### The pressure at which Cu3AgO2 (R-3m) reaches the lattice parameter a I was after

Using MACE-MPA-0+D3(BJ) in MACE, I looked for the pressure at which the lattice parameter a of Cu3AgO2 (R-3m) equals 5.272 Å to within 0.020 Å. I could only run the calculations at 0, 4, 8 and 16 GPa, so the answer has to come from those settings.

I began with 0 GPa, which gives 5.666 Å. So far the value was too high. It is well established that pressure usually shortens the lattice parameters, so the next setting to try was 4 GPa, and it gave 5.556 Å.

By a straight line through the last two points, the target should lie around 14.3 GPa. At 16 GPa, the nearest setting, the result is 5.264 Å. This is within the tolerance, so the search is over.